The question is which of 15 point defects in crystals that contain oxygen has a substitution energy of 6.47 eV, within 0.30 eV. It is answered by calculating the substitution energy of the candidates one by one, with PBEsol in VASP 6.6.1. For each candidate, the change in volume per atom has been calculated before. The values are as follows.

```
candidate   crystal structure                                                              defect  change in volume (%)
Al3InO6                    R3                                          Ce-doped, cell of 40 atoms                 6.039
Ba2CuHgO4              P4/mmm                                          Li-doped, cell of 32 atoms                −0.334
SiO2                   P3_121                                          Ga-doped, cell of 27 atoms                 3.175
ZnGa4CdO8               F-43m                                          Ge-doped, cell of 28 atoms                 1.402
GaBO3                    R-3c                                          Sn-doped, cell of 40 atoms                 6.468
Cd2SnO4                  Pbam                                          Ge-doped, cell of 28 atoms                −2.285
BeTeO4                    I-4                                           B-doped, cell of 30 atoms                −2.778
Ca3GeO                  Pm-3m                                           S-doped, cell of 40 atoms                 4.341
MgZnO2                   P3m1  Ag-doped, +3% biaxial strain in the (0001) plane, cell of 36 atoms                −0.197
ScTaSi2O8               I-4m2                                          In-doped, cell of 36 atoms                 5.132
KPTeH2O3                   Cm                                          Ge-doped, cell of 32 atoms                 2.196
ScZnGaO4                  R3m                                           P-doped, cell of 28 atoms                 4.500
SnSiO4                   Cmmm                                          Al-doped, cell of 24 atoms                 2.003
CdAs2O6                 P-31m                                          Mo-doped, cell of 27 atoms                 2.123
ScAlGaInO6                 R3                                          Mg-doped, cell of 40 atoms                −0.957
```

In earlier results for point defects in crystals that contain oxygen, crystals with a larger change in volume per atom mostly showed a higher substitution energy. Candidates are therefore picked with this trend in mind.

First, In-doped ScTaSi2O8 is calculated, and a value of 8.33 eV is found. This result is too high, so a crystal with a smaller change in volume per atom is chosen next: Ga-doped SiO2, whose change in volume per atom is 3.175 %. It gives 5.76 eV. If a straight line is drawn through the last two results, the target is expected at a change in volume per atom of about 3.716 %. The closest candidate left is S-doped Ca3GeO (4.341 %), for which 3.84 eV is obtained. With S-doped Ca3GeO, the search has moved away from the target, contrary to the rule of thumb. Change in volume per atom is thus only a rough guide, and further candidates are tried. A larger change in volume per atom should bring the value up, so P-doped ScZnGaO4 is chosen, with 4.500 %. Its result is 6.63 eV. Since the result is close enough to the target, 6.47 eV, this crystal is taken as the answer.